A target shear modulus among crystals that contain cobalt

Using the unnamed code and HSE06, the shear modulus of 16 crystals that contain cobalt is calculated one candidate at a time until a value of 133 GPa within 5 GPa is found. The volume per atom of each candidate is known from earlier calculations and is listed below.

| candidate | structure | volume per atom (Å³) |
|---|---|---|
| Ti2Co3PtIr2 | C2/m | 12.9 |
| Al8CoNi3 | Pm-3m | 14.9 |
| Sc3CoCu2 | P-3m1 | 16.5 |
| CoSn | P6/mmm | 16.3 |
| Al3Co4Si | R3 | 11.3 |
| NbCo2Rh | P4/mmm | 12.5 |
| Ta2Al3Co | R-3m | 14.5 |
| CoGe2 | I4/mmm | 13.7 |
| ZrCo2Si2 | I4/mmm | 13.1 |
| V2Co | I4/mcm | 12.2 |
| Nb3V3CoRh | R3 | 14.5 |
| CoGe2 | rutile | 16.2 |
| AlGa2Co2 | P-3m1 | 13.2 |
| LiCoIrSi | F-43m | 10.9 |
| CoPtCl6 | R-3 | 21.4 |
| Nb6CoRh | Pm-3 | 16.4 |

The choice is guided by earlier results for crystals that contain cobalt, in which a larger volume per atom mostly came with a lower shear modulus.

1. The search starts with Nb6CoRh, which gives 98 GPa.
2. With the result too low, Ta2Al3Co is calculated next, as its volume per atom of 14.5 Å³ is smaller. The value obtained is 112 GPa.
3. From a straight line through the two most recent points, a volume per atom of about 11.7 Å³ is expected to meet the target. Among those left, Al3Co4Si (11.3 Å³) is nearest, and its result is 113 GPa.
4. As the last value lies below the target, LiCoIrSi, with a smaller volume per atom of 10.9 Å³, follows. It yields 136 GPa.

The target of 133 GPa is met, so this is the crystal that was looked for.